# Screening crystals that contain silicon by longitudinal speed of sound

The task is to find which of 12 crystals that contain silicon has a longitudinal speed of sound of 7.040 km/s, to within 0.100 km/s. We work through the candidates one by one. The calculations use MACE-MPA-0 in MACE.

We already know the mean atomic mass for all candidates. The table shows these values.

| candidate | mean atomic mass (u) |
|---|---|
| ZrWSi2 (Pmc2_1) | 82.81 |
| ZnSiO3 (Cm) | 28.29 |
| Hf2SiN4 (spinel) | 63.01 |
| Si6GeSn (P-42m) | 44.98 |
| Fe2SiGe (P2_1) | 53.10 |
| CaLa2SiO6 (R-3) | 44.20 |
| TiSi2GeO8 (Immm) | 25.39 |
| SiGe4Sn3C2 (Cm) | 69.88 |
| BaZrAl4Si3Ge (Pm) | 49.34 |
| NiPd3Pt2Si2Ge (Pm) | 99.66 |
| MnFeSi4 (I422) | 37.19 |
| PtIrSi2 (P2_1/m) | 110.87 |

I used a trend from earlier results for crystals that contain silicon. In these, a higher mean atomic mass mostly comes with a lower longitudinal speed of sound.

We start with TiSi2GeO8. The result is 9.913 km/s.

Since the result is too high, we look for a higher mean atomic mass. ZrWSi2 has 82.81 u. Its result is 5.147 km/s.

A straight line through the last two results puts the target at a mean atomic mass of about 60.00 u. Of the crystals left, Hf2SiN4 comes closest, at 63.01 u. It gives 7.108 km/s.

It meets the target within the tolerance. The search needed three runs to find this crystal.